To find a crystal among 10 crystals that contain aluminium with a phonon-limited resistivity at 300 K of 9.8 μΩ cm (within 2.0 μΩ cm), candidates were calculated one after another at the r2SCAN level using the unnamed plane-wave code. The following table collects the Drude plasma energies of the candidates, which are known from earlier calculations.

```
candidate  structure  Drude plasma energy (eV)
Al3Pt2         P-3m1                     5.537
Al3Cu2Ru      P4/mmm                     5.593
TiAl2Rh       P4/mmm                     4.950
Al3NiRh2      P4/mmm                     4.957
Al3PtRu2        Cmmm                     5.239
Li2TiAl      Heusler                     3.510
TiAl           P-3m1                     4.524
ScHfAl        P4/nmm                     2.805
Hf2Al3Rh        R-3m                     4.064
Ti2AlW        P4/mmm                     4.124
```

For crystals that contain aluminium, earlier results indicate that the phonon-limited resistivity at 300 K is mostly lower where the Drude plasma energy is higher. We use this to guide the choice. Calculated first, ScHfAl has a phonon-limited resistivity at 300 K of 69.8 μΩ cm. As the result is too high, Al3PtRu2 was taken next because of its higher Drude plasma energy, 5.239 eV, and it gives 4.0 μΩ cm. On a linear estimate from the two most recent results, the target corresponds to a Drude plasma energy near 5.024 eV. The closest remaining candidate is Al3NiRh2, at 4.957 eV. Its result is 9.9 μΩ cm. The search therefore ends with this crystal, which is the one that was sought.